The task was to find, by calculation with PBEsol in FLEUR, the strain along [100] under uniaxial stress at which TiTa (Cmmm) has a Fermi velocity of 3.74 ×10⁵ m/s within 0.01 ×10⁵ m/s. Keep in mind that we can run it at -2.4, -1.6, -0.8 and 0 %, and at no other setting.

At 0 %, the first calculation gave 3.71 ×10⁵ m/s.
The first run was at one end of the available settings, and its result came out too low. That leaves only the settings on one side, so the next run used -0.8 %, which gives 3.74 ×10⁵ m/s.
This result is close enough to 3.74 ×10⁵ m/s, so no further runs are needed. The search took two runs in total.